Question: at which biaxial strain in its plane does the effective hole mass of Bi2Te2Se (single layer) reach 0.53 mₑ, within 0.01 mₑ? Answered with PBEsol calculations in FLEUR. All geometries come from a prior relaxation with LDA. Calculations can be done at -0.75, 0, +0.75 and +1.5 % only.

Starting at 0 %, the result is 0.30 mₑ. This is too low, but one point gives no direction. Trying -0.75 %, which gives 0.29 mₑ. The step went the wrong way, so the next run is at +0.75 %. Result: 0.53 mₑ. That lies close enough to the target of 0.53 mₑ, and the search stops here after three runs.

Runs, in the order made:

| strain (%) | hole mass (mₑ) |
|---|---|
| 0 | 0.30 |
| -0.75 | 0.29 |
| 0.75 | 0.53 |